**TiSi2C3 (P3m1): search over strain along [0001] under uniaxial stress for a target minimum direct gap**

Target for TiSi2C3 (P3m1): a minimum direct gap of 1.323 eV, within 0.007 eV. I change the strain along [0001] under uniaxial stress and calculate each setting with TPSS in VASP 6.6.1. I used structures relaxed beforehand with r2SCAN. The settings open to me are -3, -2, -1 and 0 %, and nothing else.

Starting at -3 %, I get 1.368 eV.

My starting point was already at the end of the range, and the result there was too high. That leaves only one direction to go, so the next run was -1 %, which gave 1.278 eV.

The linear estimate from the last two runs is about -2.0 %. I used -2 %, the closest setting, and got 1.322 eV.

That matches 1.323 eV within tolerance. Done.